# Finding the pressure that gives WS2 (R3m) a chosen electronic permittivity

Aim of this experiment: find the pressure that brings the electronic permittivity of WS2 (R3m) to 12.75 (tolerance 0.07). Method: PBE+D3(BJ), as implemented in VASP. No settings other than 0, 1.5, 3 and 4.5 GPa can be used for a run.

We begin with 0 GPa, which yields 11.78. We started at the edge of the range of settings, and the value obtained there falls short of the target. This leaves only one side open. The second step therefore takes 3 GPa, and the calculation returns 12.61. Right direction, not far enough. A run at 4.5 GPa gives 12.94. Between 3 GPa and 4.5 GPa there is no further setting to try. Their results bracket the target of 12.75, but neither lies within the tolerance, so the search stops here. We report 3 GPa as the closest, with 12.61, and note that a linear interpolation places the target at about 3.6 GPa.